### Locating a chosen transverse speed of sound among crystals that contain tellurium

Among 10 crystals that contain tellurium, we look for one whose transverse speed of sound comes to 1.76 km/s, allowing 0.03 km/s. The transverse speed of sound is obtained with PBEsol in VASP, candidate by candidate.

For every candidate the volume per atom is already known from earlier calculations. The table below collects these values.

\begin{tabular}{lr}
\hline
candidate & volume per atom (Å³) \\
\hline
MgCd3Te4 (Cm) & 34.03 \\
BeCdTeSe (Pmm2) & 24.82 \\
Mg3Zn3Te2Se4 (Cm) & 26.21 \\
ZnCd3Te3S (R3m) & 30.04 \\
BiTeSe (C2/m) & 31.32 \\
MgZn2Al3Sb3Te3 (Cm) & 29.51 \\
Mg2TeSe (Pmn2\_1) & 29.52 \\
Na4Ag4Te2SeS (I4mm) & 22.51 \\
Al6TeO12 (R-3) & 9.14 \\
Cd2HgTe2S (P3m1) & 31.10 \\
\hline
\end{tabular}

In the search that follows, one guide is the trend seen earlier for crystals that contain tellurium: where the volume per atom is larger, the transverse speed of sound is mostly lower.

For BiTeSe, the first candidate, the calculation gives 1.35 km/s.

Being too low, the value points to a smaller volume per atom. Accordingly, Mg2TeSe (29.52 Å³) is calculated next, giving 1.88 km/s.

With the last value too high, ZnCd3Te3S is taken next, as its volume per atom (30.04 Å³) is larger. The calculation yields 1.70 km/s.

In this case the search yields no crystal that meets the requirement. According to the calculations and the rule that directed the choice of candidates, the volume per atom sought lies between 29.52 Å³ and 30.04 Å³. None of the untried crystals has a value there. The closest of the results, 1.70 km/s, was obtained for ZnCd3Te3S in the course of three runs.